The task: find the biaxial strain in the (100) plane at which HfRh3Ir3As4 (Amm2) has a volume per atom of 15.606 Å³, give or take 0.020 Å³. Each trial is a PBE calculation run in VASP 6.6.1. Keep in mind that results can be obtained for -2, -1, 0, +1 and +2 % only, so those are the settings we can check.

At 0 %, the first calculation gives 15.852 Å³. With the result too high, we use a piece of physics: stretching a crystal usually gives it more volume. That puts the next setting at −2 %, and the calculation gives 15.608 Å³. This meets the target of 15.606 Å³ within the tolerance, which took two runs in all.